This entry records the search for a crystal, among 13 films with (010) faces that contain nitrogen, with an ionisation energy of 5.62 eV, within 0.08 eV. The ionisation energy is calculated with PBE0@PBE in GPAW, one candidate at a time. All structures used here were previously relaxed with PBEsol. The following table lists the band gap of the candidates, taken from previous calculations.

| candidate | crystal structure | film | band gap (eV) |
|---|---|---|---|
| Al5InN6(010) | C2/m | 13.3 Å | 2.14 |
| BaCSNCl(010) | P2_1/m | 9.1 Å | 5.94 |
| MgSiN2(010) | Pna2_1 | 16.2 Å | 5.08 |
| SiGeN2O(010) | Cc | 5.6 Å | 4.19 |
| AlGa2N3(010) | Immm | 6.2 Å | 2.33 |
| MgGeN2(010) | Pna2_1 | 16.6 Å | 4.27 |
| GaAlN2(010) | Pmc2_1 | 10.9 Å | 4.29 |
| AlGaB2N4(010) | Cm | 4.2 Å | 3.50 |
| YIn2N3(010) | Immm | 4.8 Å | 2.03 |
| GaPN2O(010) | Cm | 8.8 Å | 5.09 |
| Al2GaIn3N6(010) | Cm | 14.9 Å | 2.42 |
| Si2N2O(010) | Cmc2_1 | 5.5 Å | 4.82 |
| GaInN2(010) | Pmc2_1 | 5.8 Å | 2.51 |

For films with (010) faces that contain nitrogen, previous results show a tendency for the ionisation energy to be higher where the band gap is larger. This is used to guide the search.

The initial calculation, for Si2N2O(010), returns 7.67 eV.

That is too high, so the next candidate has a smaller band gap: YIn2N3(010), at 2.03 eV. It gives 4.97 eV.

From the last two results, a linear estimate suggests a band gap of about 2.70 eV. The nearest candidate still available is GaInN2(010), with a band gap of 2.51 eV. It returns 6.36 eV.

A linear estimate from the two most recent results places the target near a band gap of 2.25 eV. The closest remaining candidate is AlGa2N3(010) (2.33 eV), which yields 5.62 eV.

The result is within the tolerance, and the search ends with this crystal.